Search over biaxial strain in the (0001) plane for a target mean nearest-neighbour distance in WMoS4 (P-3m1)

For WMoS4 (P-3m1), runs with PBE+D3(BJ) in the unnamed code search for the biaxial strain in the (0001) plane that brings the mean nearest-neighbour distance to 2.4102 Å, within 0.0005 Å. Runs are possible only at -0.5, 0, +0.5 and +1 %.

With 0 % as the starting point, the value is 2.4035 Å. Next is +0.5 %, chosen because stretching a crystal usually moves its atoms apart and the value so far is too low. It gives 2.4069 Å. Following a straight line through the last two runs leads to about +0.99 %. At +1 %, nearest to that, the result is 2.4103 Å. The target of 2.4102 Å is met within the tolerance, and the search is complete after three runs.